**Minimum direct gap among crystals that contain oxygen**

The aim is to find, among 11 crystals that contain oxygen, one with a minimum direct gap of 6.34 eV within 0.10 eV. Candidates are calculated one after the other with SCAN+rVV10 in VASP. The following table gives each candidate with its formation energy, taken from earlier calculations.

| candidate | structure | formation energy (eV/atom) |
|---|---|---|
| CsNbO3 | P4mm | −2.789 |
| BiFeO3 | R3c | −1.505 |
| MgHfO3 | R-3 | −3.572 |
| Al2CO | I-42d | −1.489 |
| Mg2SiGeO6 | C2/m | −2.640 |
| BiVO4 | I4_1/amd | −2.131 |
| BaCaSn2O6 | P4/mmm | −2.483 |
| Ba2YSbO6 | Fm-3m | −3.085 |
| SeO2 | Aea2 | −0.653 |
| SiO2 | P6_222 | −3.098 |
| NaNbO3 | P4mm | −2.823 |

Earlier results for crystals that contain oxygen show that those with a higher formation energy mostly have a smaller minimum direct gap. This trend guides the choice of candidates. We start with BiFeO3, which gives 1.81 eV. Being below the target, this calls for a lower formation energy. SiO2, at −3.098 eV/atom, gives 6.35 eV. This crystal meets the target of 6.34 eV within the tolerance, and the search stops.